Selecting from crystals of space group Amm2 by minimum optical phonon frequency

The aim is to find, among 12 crystals of space group Amm2, one with a minimum optical phonon frequency of 96.6 cm⁻¹ (tolerance 4.0 cm⁻¹). Candidates are calculated one by one using PET-OMAD-S in UPET.

Values of bulk modulus from earlier calculations are listed for every candidate below.

```
candidate    bulk modulus (GPa)
La2AlSi                    58.8
Al4Sb3As                   53.2
GeSn4C3                    97.0
Sr2Mg5Pt5                  77.2
Ti2Pd3MoGe3               171.7
La2CdPb                    45.4
ZrHf3CN3                  249.0
HfTa3Si8                  157.1
Cd7HgTe2Se6                47.8
HfNbSi4                   145.0
HfTi3N2                   193.6
Mo3B2C                    280.4
```

For crystals of space group Amm2, earlier results link a higher bulk modulus to a higher minimum optical phonon frequency in most cases, so candidates were chosen with this in mind. The first candidate is GeSn4C3, with a minimum optical phonon frequency of 63.9 cm⁻¹. The value is below the target, so HfTa3Si8 is chosen for its higher bulk modulus of 157.1 GPa. Its result is 79.4 cm⁻¹. Taking the last two results as points on a straight line places the target at a bulk modulus near 223.8 GPa. With 249.0 GPa, ZrHf3CN3 is the nearest remaining candidate. It gives 119.0 cm⁻¹. Draw a straight line through the last two results. It reaches the target near a bulk modulus of 197.0 GPa. The closest remaining candidate is HfTi3N2 (193.6 GPa), and it gives 95.7 cm⁻¹. The search ends with this crystal, whose result is within the tolerance.